Finding the biaxial strain in the (0001) plane that gives MnSnO3 (R-3) a target mean nearest-neighbour distance

At which biaxial strain in the (0001) plane does the mean nearest-neighbour distance of MnSnO3 (R-3) reach 2.023 Å, within 0.001 Å? We answer this with rigid-ion Morse calculations in LAMMPS 22 Jul 2025. The available settings are -2.25, -1.5, -0.75 and 0 %. No other settings can be run.

The search begins at 0 %, which gives 2.043 Å. The value so far is too high. Since stretching a crystal usually moves its atoms apart, the next setting is -0.75 %. It gives 2.036 Å. Drawing a straight line through the last two results gives about -2.14 %. At -2.25 %, the nearest setting, the result is 2.023 Å. At -2.25 %, the result of 2.023 Å lies within tolerance of the target. The search ends here.

All runs described above are listed here in order.

| strain (%) | mean nearest-neighbour distance (Å) |
|---|---|
| 0 | 2.043 |
| -0.75 | 2.036 |
| -2.25 | 2.023 |